Sought: the biaxial strain in the (100) plane that brings the volume per atom of SiGeN2O (P2_1) to 13.47 Å³, within 0.06 Å³. Each run uses SevenNet-0 in SevenNet. Only the settings -3, -1.5, 0, +1.5 and +3 % are available for calculation, and no values in between can be run.

First, 0 %: the run gives 13.21 Å³. It is known that stretching a crystal usually gives it more volume. Because the current value is too low, the next run used +3 % and obtained 13.75 Å³. A linear estimate puts the target at roughly +1.4 %, so the next run is at +1.5 %, the closest setting. It gives 13.49 Å³. That result is within the tolerance, and the search stops after three runs.